We look for the biaxial strain in the (001) plane that brings the strain normal to the plane of Ge2SnN4 (Imma) to -1.54 %, with a tolerance of 0.20 %. The calculations use r2SCAN+rVV10 as implemented in the unnamed code. We can run calculations at -2, -1, +1 and +2 %, and at no other settings.

The search begins at -1 %, with a result of 0.83 %. So far the value is too high. Since a crystal that is stretched in a plane usually gets thinner across it, the next run moves to the side that this points to, with +1 %, and gives -0.83 %. A linear estimate from the last two results puts the target near +1.9 %. We therefore run at +2 %, the closest available setting, and obtain -1.65 %. That is within the tolerance, so the search stops here.